The question is which thickness of a hydrogen-capped film with (001) faces brings the band gap of SiGe (Pmma) to 0.78 eV, within 0.04 eV. Each run uses LDA in SIESTA 5.4.2. The geometries come from an earlier relaxation with PBEsol. The search is limited to runs at 5.5, 11.1, 16.6 and 22.2 Å.

Starting at 11.1 Å gives 1.07 eV. Too high so far. With a single run the direction is unknown, so 22.2 Å is tried next: 0.66 eV. The target lies between the results at 11.1 Å and 22.2 Å, so 16.6 Å is next. It gives 0.77 eV. This is within tolerance of the target, 0.78 eV, and the search ends after three runs.